Finding a crystal with a chosen volume per atom among crystals that contain phosphorus

Among 11 crystals that contain phosphorus, we want one whose volume per atom comes to 29.1 Å³, within 0.6 Å³. The calculations use optB88-vdW in VASP, one candidate at a time. The mean atomic mass is already known for every candidate. Here it is:

```
candidate    structure  mean atomic mass (u)
In2BP3            Imm2                  55.6
GaNi5P          P4/mmm                  56.3
In3SbP2           Imm2                  88.0
Li2NbPO6            R3                  23.4
AlGaPN           I-4m2                  35.4
Al2BP3            Imm2                  26.3
CaBe2P2          P-3m1                  24.0
WP             WC type                 107.4
InP           wurtzite                  72.9
Ga2BP3            Imm2                  40.5
InP        zinc blende                  72.9
```

Earlier results tell us something useful about crystals that contain phosphorus: when the mean atomic mass is higher, the volume per atom is mostly larger as well. This guides which candidate we pick.

For InP (zinc blende), the first one we try, the volume per atom is 26.4 Å³.

Too low. So we look for a higher mean atomic mass and choose In3SbP2, at 88.0 u. Its result is 29.3 Å³.

This crystal matches the target of 29.1 Å³, so we are done after two runs.